The question is at which pressure the static permittivity of BaZrO3 (cubic perovskite) comes to 52.93, within 0.30. It was answered by calculations with LDA using Quantum ESPRESSO. Only the values 0, 1.5, 3 and 4.5 GPa can be sampled in the calculations.

Initially, a value of 59.59 was obtained at 0 GPa.
With the first run placed at the end of the range and its value found to be too high, the settings on one side were excluded. The calculation at 3 GPa followed and gave 54.70.
A linear estimate from the last two runs places the target near 4.1 GPa. The run was made at 4.5 GPa, the closest setting available, and gave 53.14.
This result is within the tolerance, so the search was concluded.